A target effective hole mass among crystals that contain bismuth

The question is which of 9 crystals that contain bismuth has an effective hole mass of 0.63 mₑ, within 0.05 mₑ. The effective hole mass is calculated with SCAN in VASP 6.6.1, one candidate at a time. Geometries were taken from a PBEsol relaxation done beforehand.

Each candidate has a known band gap from previous calculations. The table shows these values.

```
candidate          band gap (eV)
GaInBi2O6 (P-6m2)          1.509
ScFeBiSbO6 (R3)            1.661
AlFe2BiO6 (R3)             1.268
LiSn2BiO6 (R3)             2.417
ScBiH6 (Fm-3m)             2.060
BiS2 (C2/m)                1.176
MnBiS2Cl (C2/m)            1.099
NaTiSnBiO6 (R3)            2.586
YAlGaBiO6 (R3)             3.247
```

Earlier results for crystals that contain bismuth show a trend. Those with a larger band gap mostly have a larger effective hole mass. This trend guides the choice of candidates.

For NaTiSnBiO6, the first candidate, the effective hole mass is 1.54 mₑ. The value exceeds the target. The search moves to a smaller band gap. ScFeBiSbO6 has 1.661 eV and gives 2.27 mₑ. This goes against the rule of thumb. ScFeBiSbO6 moved the result away from the target. Factors other than the band gap play a part. To lower the result, a candidate with a smaller band gap is needed, and MnBiS2Cl (1.099 eV) is calculated next, giving 0.61 mₑ. The search is complete after three runs. This crystal meets the target.